We look for a crystal with a band gap of 2.39 eV within 0.04 eV among 10 crystals that contain nitrogen. Each candidate gets its own WC calculation in FLEUR. The calculations start from structures already relaxed with PBEsol. For each candidate, the mean atomic mass is already known:

\begin{tabular}{lr}
\hline
candidate & mean atomic mass (u) \\
\hline
TiWN2 (P-6m2) & 64.9 \\
TiMoN2 (P-6m2) & 43.0 \\
MnFe3N (Pm-3m) & 47.3 \\
ZrNb2N3 (P-3m1) & 53.2 \\
Ga2AsN (P-4m2) & 57.1 \\
Sc3AlIn2N6 (P3m1) & 39.6 \\
ScAlN2 (R-3m) & 25.0 \\
AlGaIn2N4 (I-4) & 47.8 \\
ZrSi3GeSnN8 (R3m) & 34.2 \\
Si5GeN8 (R-3m) & 23.2 \\
\hline
\end{tabular}

For crystals that contain nitrogen, earlier results link a higher mean atomic mass mostly to a smaller band gap. We pick candidates with this in mind.

1. The first candidate is ZrNb2N3, and its band gap comes out as 0.00 eV.
2. The result falls short of the target. Next comes Si5GeN8, whose mean atomic mass is lower at 23.2 u, and it yields 2.37 eV.

The result satisfies the target 2.39 eV, so the search ends here. It takes two runs.